## Selecting by Young's modulus from a set of crystals that contain niobium

Among 9 crystals that contain niobium, one with a Young's modulus of 393 GPa, within 6 GPa, is to be found. Candidates are calculated one by one with PET-MAD-S 1.6 in UPET 0.3.1. We start from known values. The formation energy of each candidate has been calculated before, and the table shows the results.

\begin{tabular}{lrr}
\hline
candidate & structure & formation energy (eV/atom) \\
\hline
NbMo2Si6 & C2/m & -0.451 \\
TiNbMo2 & Heusler & -0.092 \\
Hf2Nb2VC5 & R3m & -0.828 \\
Nb2VC3 & Immm & -0.625 \\
NbC & NiAs type & -0.619 \\
Nb2WGe6 & C222 & -0.165 \\
TaNb2C3 & P-3m1 & -0.710 \\
Nb8C3N5 & Pmmm & -0.996 \\
Hf3Ti2NbC6 & C2/m & -1.034 \\
\hline
\end{tabular}

Among crystals that contain niobium, a higher formation energy mostly goes with a lower Young's modulus, according to earlier results. This helps us choose the next candidate.

The first candidate is Hf2Nb2VC5, and its Young's modulus comes out as 417 GPa. We are above the target, so we move to Nb2VC3, with a higher formation energy of −0.625 eV/atom. Its result is 392 GPa. The result fits the target of 393 GPa, so this is the crystal we wanted. In all, the search took two runs.